## Finding a target formation energy among crystals of space group Amm2

The task is to find, among 11 crystals of space group Amm2, a crystal with a formation energy of −0.9637 eV/atom, within 0.0700 eV/atom. We calculate the formation energy for one candidate after another, with r2SCAN in the unnamed code.

Earlier calculations provide the mean nearest-neighbour distance of every candidate, which we collect here.

\begin{tabular}{lr}
\hline
candidate & mean nearest-neighbour distance (Å) \\
\hline
Ta3WMo2 & 2.72 \\
KLaTi2O6 & 2.08 \\
Sr4In2PN & 2.84 \\
Th2LaCd3Ir3 & 2.87 \\
NbW2CN2 & 2.18 \\
Ti3Ag5 & 2.84 \\
NbPb2BiO6 & 2.06 \\
Zr3HfCN3 & 2.28 \\
ZrTi2NbSi8 & 2.51 \\
La2ZnSi & 2.87 \\
ZrV3CN3 & 2.03 \\
\hline
\end{tabular}

Earlier results for crystals of space group Amm2 show that those with a larger mean nearest-neighbour distance mostly have a higher formation energy. We use this to guide the choice of candidates.

For NbPb2BiO6, the first crystal we calculate, the formation energy is −1.7842 eV/atom. Since the value is too low, the next candidate should have a larger mean nearest-neighbour distance. We take Zr3HfCN3, with 2.28 Å, which gives −1.7596 eV/atom. The result is below the target. We therefore choose a candidate with a larger mean nearest-neighbour distance, namely ZrTi2NbSi8 at 2.51 Å, and obtain −0.5339 eV/atom. At this point the search has found no crystal that fits. The wanted mean nearest-neighbour distance should lie between 2.28 Å and 2.51 Å, as the results and the guiding rule indicate, and no candidate left to try lies in that range. Across three runs, the closest value was −0.5339 eV/atom, for ZrTi2NbSi8.